We want the biaxial strain in the (0001) plane at which GaBAs2 (R3m) has a density of 5.26 g/cm³. A tolerance of 0.01 g/cm³ is allowed. The runs use PBEsol in Quantum ESPRESSO 7.5. Runs are possible only at 0, +0.8, +1.6 and +2.4 %.

The search begins at 0 %, where the value is 5.32 g/cm³. The value so far is too high. Since stretching a crystal usually lowers its density, the next setting is +0.8 %. It gives 5.25 g/cm³. That is close enough to 5.26 g/cm³. We stop here. To hit 5.26 g/cm³ exactly, the setting would be about +0.686 %. This is an interpolation between the runs.